# A search over biaxial strain in the (001) plane for a given maximum zone-centre phonon frequency without LO shift in NbH (I4/mmm)

For NbH (I4/mmm), we look for the biaxial strain in the (001) plane that brings the maximum zone-centre phonon frequency without LO shift to 1632.63 cm⁻¹, allowing a tolerance of 10.00 cm⁻¹. Each run is a calculation with r2SCAN in VASP 6.6.1. It is worth stating the constraint explicitly: the only settings available for runs are -1.5, -0.75, 0, +0.75 and +1.5 %.

At 0 %, the starting point, the result is 1699.00 cm⁻¹. The value is above the target. With a single point the direction is not yet known, so a second run follows at -0.75 %. It gives 1629.79 cm⁻¹. This result is within the tolerance, so the search is finished.